Using PBE in GPAW, we look for the strain along [001] under uniaxial stress at which SiGe2Sn (P-4m2) reaches a volume per atom of 26.043 Å³, allowing 0.020 Å³ either way. Only a fixed set of settings is available for runs, namely 0, +1.2, +2.4 and +3.6 %.

Our first run is at +1.2 %, with a result of 25.904 Å³. Running +3.6 % next gives 26.200 Å³. The choice of side comes from the fact that stretching a crystal usually gives it more volume, and the value before it was too low.

A linear estimate from the last two runs gives about +2.3 %. The nearest setting we can use is +2.4 %, and it gives 26.047 Å³. This falls inside the tolerance, so the search is finished.